### Screening of films that contain oxygen for a target electron affinity

The target is an electron affinity of 6.563 eV, with a tolerance of 0.100 eV, and the candidates are 11 films that contain oxygen. Their electron affinity is calculated individually with LDA in CP2K 2026.2. The crystal structures had previously been relaxed with r2SCAN.

The band gap of each candidate is known from earlier calculations and is listed in the following table.

| candidate | crystal structure | film | band gap (eV) |
|---|---|---|---|
| NaNiO2(100) | C2/m | 5.0 Å | 0.21 |
| GaAgO2(11-20) | R-3m | 9.0 Å | 0.64 |
| V2O5(010) | Pmmn | 11.7 Å | 1.07 |
| CaMoO4(001) | I4_1/a | 11.3 Å | 3.25 |
| CdHClO(11-20) | P6_3mc | 3.7 Å | 3.35 |
| ScGaCu2O4(11-20) | P-3m1 | 7.7 Å | 0.90 |
| ScInO3(0001) | R-3 | 4.8 Å | 2.11 |
| Ti2N2O(010) | Cc | 10.2 Å | 1.56 |
| TiGeO4(100) | I-4m2 | 3.7 Å | 3.31 |
| In2O3(010) | Pbcn | 11.1 Å | 0.27 |
| Al2Ga2GeO8(001) | C2/m | 22.9 Å | 1.44 |

Among films that contain oxygen, a larger band gap has mostly gone with a smaller electron affinity in earlier results, and the choice is made accordingly.

Starting with CaMoO4(001), one obtains 4.474 eV. Since the value is too low, the search moves to a smaller band gap and takes ScGaCu2O4(11-20) (0.90 eV), which yields 3.847 eV. The rule of thumb fails for ScGaCu2O4(11-20), whose result moved away from the target. Factors other than the band gap evidently contribute, and further candidates are examined. Being below the target, the result points to a crystal with a smaller band gap. For NaNiO2(100), with 0.21 eV, the calculation gives 6.578 eV. At 6.578 eV, the value for NaNiO2(100) lies within the tolerance, which concludes the search after three runs.